# Finding the share of Sb replaced by As at which AlGa3Sb4 (Amm2) reaches a chosen lattice parameter a

The task is to find the share of Sb replaced by As at which AlGa3Sb4 (Amm2) has a lattice parameter a of 4.326 Å, to within 0.020 Å, using calculations with PBEsol in GPAW. The calculations in this exercise can only be run at the following settings: 0, 25, 50, 75 and 100 %.

The first calculation, at 100 %, yields 4.027 Å.

Run one took an extreme setting and fell short. Settings on one side are all that is left. Trying 50 % gives 4.182 Å.

The linear estimate based on the last two runs is about 4 %. Since 0 % is the nearest setting we have, we run there and find 4.335 Å.

The result is within the accepted tolerance, so we can stop.